Using VASP 6.6.1 with r2SCAN, we searched for the pressure that brought the lattice parameter a of Ba2LaRuO6 (P-1) to 5.96 Å, within a tolerance of 0.01 Å. Only the settings 0, 4, 8 and 16 GPa were available for the calculations.

The search began at 0 GPa, which gave 6.03 Å.

Because pressure usually shortens the lattice parameters and the last result was too high, the search proceeded to 4 GPa. This run gave 5.96 Å.

This met the target of 5.96 Å within the tolerance, completing the search after two runs.